### The lattice parameter c of SrZrSe3 (P6_3/mmc) as a function of pressure

We search for the pressure that brings the lattice parameter c of SrZrSe3 (P6_3/mmc) to 6.2031 Å within 0.0060 Å, using PET-OMat-S in UPET 0.3.1. Runs are available at 0, 0.5, 1, 1.5 and 2 GPa and at no other setting.

We start at 0.5 GPa and obtain 6.2897 Å.

The value so far is too high. Since pressure usually shortens the lattice parameters, the search moves to 1.5 GPa, which gives 6.2307 Å.

The linear estimate from the last two runs points to about 1.97 GPa, so we run at 2 GPa, the closest available setting. It yields 6.2050 Å.

The value is close enough to the target, so the search concludes after three runs.